This page records a search for the biaxial strain in the (100) plane that brings the band gap of Ga8Se5S3 (Cm) to 1.001 eV (tolerance 0.030 eV), using LDA as implemented in VASP. All calculations start from structures relaxed with r2SCAN+D3(BJ). Results can be obtained at -3.6, -2.4, -1.2 and 0 %, but not at intermediate or further settings.

Starting at −1.2 %, the calculation returns 1.287 eV. As the value exceeds the target and the direction is not yet known, the next run is placed at 0 %. It gives 0.993 eV. The tolerance is satisfied with this run, which concludes the search after two runs. By interpolation between the calculated points, the value 1.001 eV corresponds to approximately −0.03 %.